Among 13 crystals that contain lead, the aim was to find one with a maximum zone-centre phonon frequency without LO shift of 634.7 cm⁻¹, within 30.0 cm⁻¹. Each candidate was calculated separately with MACE-MPA-0 in MACE 0.3.16.

The following table lists the candidates with their mean atomic mass, which did not need to be calculated.

```
candidate    structure  mean atomic mass (u)
CaTaFePbO6       F-43m                  58.0
ZnPb2Se2S        I-4m2                 111.6
CuPbO2          P4/mmm                  75.7
V4Ni4Si3Pb       P-43m                  60.8
Zn3PbTe4         Pm-3m                 114.2
BaSn2PbO6        I-42m                  67.8
Ge3Sn4Pb3         Imm2                 131.4
GePbO4          I4_1md                  57.3
GePb3C2           Imm2                 119.7
Si4Ge2Pb3C5         Cm                  67.1
Si6GePb2C7        P3m1                  46.2
Si2SnPbO8         Imm2                  42.5
SrZrTiPbO6        P4mm                  53.0
```

Among crystals that contain lead, a higher mean atomic mass had mostly come with a lower maximum zone-centre phonon frequency without LO shift in earlier results, so this trend was followed when picking candidates.

1. First, Ge3Sn4Pb3 was calculated, giving a maximum zone-centre phonon frequency without LO shift of 180.3 cm⁻¹.
2. This was too low, so a crystal with a lower mean atomic mass was chosen next: CuPbO2, whose mean atomic mass was 75.7 u. It gave 453.1 cm⁻¹.
3. Since the result was below the target, I moved to a lower mean atomic mass and took SrZrTiPbO6 (53.0 u). This gave 813.4 cm⁻¹.
4. A linear estimate from the last two results placed the target at a mean atomic mass of about 64.3 u. The nearest candidate left was Si4Ge2Pb3C5 (67.1 u), which gave 736.9 cm⁻¹.
5. The value was too high. The next candidate therefore had a higher mean atomic mass: BaSn2PbO6, with 67.8 u, which gave 650.0 cm⁻¹.

This identified the crystal that had been sought, so no more candidates were checked.